**Screening crystals that contain oxygen for a target bulk modulus**

The question is which of 9 crystals that contain oxygen reaches a bulk modulus of 163.3 GPa, within 5.0 GPa. Each candidate is calculated in turn, with BEEF-vdW in VASP 6.6.1. Earlier calculations give the formation energy of each candidate. The table lists them.

```
candidate,formation energy (eV/atom)
NbAlPb2O6 (Fm-3m),-2.2164
Sr2NbAlO6 (Fm-3m),-3.0914
Ca6SiGeO2 (Fm-3m),-1.5459
ScAuO2 (R-3m),-2.2846
RuSiO4 (Cmmm),-1.7214
Sr2SiO4 (I4/mmm),-2.8596
Ba3InO (Pm-3m),-1.2891
Sr3InO (Pm-3m),-1.3365
Y3InO (Pm-3m),-1.4408
```

The choice uses a trend seen before in crystals that contain oxygen. Crystals of this kind with a higher formation energy mostly have a lower bulk modulus.

1. Start with ScAuO2. The run gives 128.5 GPa.
2. The result is too low. Next is a crystal with a lower formation energy: Sr2SiO4, with −2.8596 eV/atom. It gives 120.6 GPa.
3. Sr2SiO4 moved the value away from the target, against the rule of thumb. The formation energy alone does not decide the result. The search continues. Since the value falls short of the target, a crystal with a lower formation energy is chosen next. This is Sr2NbAlO6, at −3.0914 eV/atom, which gives 163.1 GPa.

It meets the target of 163.3 GPa within the tolerance. The search stops after three runs.